### Identification of a crystal with a target linear thermal expansion coefficient at 300 K among crystals of two elements

Among 9 crystals of two elements, one is to be found whose linear thermal expansion coefficient at 300 K equals 10.70 ×10⁻⁶/K within a tolerance of 0.30 ×10⁻⁶/K. The candidates are calculated one after another, with PBEsol in VASP.

The following values of the Debye temperature are available from earlier calculations.

| candidate | elastic Debye temperature (K) |
|---|---|
| Cu2Sb (P4/nmm) | 295.69 |
| NiS (R3m) | 489.65 |
| AlCu3 (Cu3Au type) | 389.44 |
| NaHg2 (P6/mmm) | 134.44 |
| ScNi2 (cubic Laves) | 448.18 |
| LuNi2 (cubic Laves) | 315.71 |
| VP (NiAs type) | 655.88 |
| Pd3Pb (Cu3Au type) | 268.73 |
| ZrAl (P4/mmm) | 418.28 |

For crystals of two elements, earlier results indicate that the linear thermal expansion coefficient at 300 K is mostly smaller where the Debye temperature is higher. This trend is used in choosing the next candidate.

1. The search is begun with AlCu3, for which 14.56 ×10⁻⁶/K is obtained.
2. As the result is too high, ScNi2 is taken next, its Debye temperature of 448.18 K being higher. The calculation gives 10.88 ×10⁻⁶/K.

This crystal is therefore the one sought, and the search is ended.